Calculations with revPBE in GPAW were made, one candidate at a time, to find which of 14 crystals that contain magnesium reached an effective hole mass of 2.24 mₑ, within 0.08 mₑ. These calculations were based on structures that had earlier been relaxed with PBE. The minimum direct gap of each candidate was already known from earlier calculations and is listed below.

```
candidate    structure  minimum direct gap (eV)
Mg6TeSe5          P3m1                      1.7
LiMgP             Pnma                      1.2
Mg2Zn2SeS3        P3m1                      1.8
BaSrMg4P4        P-3m1                      1.7
MgZnCd2S4          I-4                      1.9
MgHgS2             R3m                      0.8
BaSrMg4As4       P-3m1                      1.5
MgSiO3            Ibam                      4.9
Mg3Zn2CdSe6       P3m1                      1.3
BaSrMg4Sb4       P-3m1                      1.5
MgZn3SeS3           Pm                      2.0
MgHfO3            C2/m                      4.1
Mg3Zn2CdTe6       P3m1                      1.2
Mg2SO4            P2/c                      1.8
```

The choice was guided by earlier results for crystals that contain magnesium, in which a larger minimum direct gap mostly went with a larger effective hole mass. Starting with Mg3Zn2CdTe6, the effective hole mass was found to be 0.36 mₑ. The value fell short of the target, and MgSiO3, whose minimum direct gap of 4.9 eV was larger, was calculated next. It gave 2.29 mₑ. It was thus the crystal the search had aimed at, and no further candidates were examined.